Determination of the biaxial strain in the (0001) plane yielding a specified density for GaInAs2 (R3m)

A density of 5.52 g/cm³, within 0.01 g/cm³, was sought for GaInAs2 (R3m) by varying the biaxial strain in the (0001) plane. All runs were performed with PET-OMAD-S in UPET 0.3.1. Runs are restricted to the settings -1.5, -1, -0.5 and 0 %.

A first run was made at 0 % and gave 5.44 g/cm³.

Because stretching a crystal usually lowers its density, a value that is too low indicates on which side the next setting should lie. Accordingly, -1 % was tried, with a result of 5.52 g/cm³. The value agrees with the target of 5.52 g/cm³ within the tolerance, and the search was therefore stopped after two runs.